We want to find the share of Mo replaced by W at which the lattice parameter b of MoTe2 (single layer) reaches 6.454 Å, within 0.006 Å. To answer this, we run MACE-MPA-0 calculations in MACE. Keep in mind that runs are possible at 0, 25, 50, 75 and 100 % and at no other settings.

At 50 %, the first calculation yields 6.424 Å. Since the result is too low and one run does not show which way to move, a second run follows at 25 %. It yields 6.451 Å. The result is within the tolerance of the target value, so no further runs are needed. In total the search took two runs.